At what pressure does the lattice parameter a of ScGa2InO6 (R3) come to 5.243 Å, within 0.004 Å? I answered this with MACE-MPA-0 calculations in MACE 0.3.16. It should be said that runs could only be carried out at 0, 3, 6 and 12 GPa, and no intermediate settings were considered.

I started at 0 GPa, which gives 5.266 Å. It is known that pressure usually shortens the lattice parameters. As the result up to this point was too high, this pointed towards 3 GPa, which gave 5.242 Å.

The run at 3 GPa gives 5.242 Å, close enough to 5.243 Å, and the search stopped here after two runs. An interpolation between the runs suggests that exactly 5.243 Å corresponds to about 2.87 GPa.